Finding the thickness of a film with (11-20) faces that gives BN (wurtzite) a chosen minimum direct gap

At which thickness of a film with (11-20) faces does the minimum direct gap of BN (wurtzite) reach 3.848 eV, within 0.020 eV? Calculations with PBEsol in GPAW answer this. Runs can only be done at 5.1, 6.4, 7.6 and 8.9 Å.

The search starts at 8.9 Å. The result is 4.207 eV. An end setting was tried first, and the value it gave lies above the target. The remaining candidates are therefore all on one side. 7.6 Å is next and yields 4.201 eV. The target is still ahead in the same direction. The next run is at 5.1 Å. It gives 3.860 eV. That lies within the tolerance around the target of 3.848 eV. The search stops here.

All runs are collected here in the order they were carried out.

| thickness (Å) | minimum direct gap (eV) |
|---|---|
| 8.9 | 4.207 |
| 7.6 | 4.201 |
| 5.1 | 3.860 |